Which share of Na replaced by K gives NaH (rock salt) a Debye temperature of 324.12 K, within 10.00 K? This is found by calculation, with PBEsol in VASP 6.6.1. Calculations are limited to 0, 25, 50, 75 and 100 %.

The first run, at 0 %, gives 513.23 K. Since the first run sat at the edge of the available settings and its value was too high, the remaining settings all lie on one side. Of these, 50 % is tried next and gives 384.17 K. The last two runs, joined by a straight line, point to about 73 %. The run is made at 75 %, the nearest setting, and gives 348.51 K. Drawing a straight line through the last two results puts the target near 92 %. At 100 %, the nearest available, the value is 318.07 K. That meets the target of 324.12 K within the tolerance, so no further runs are needed.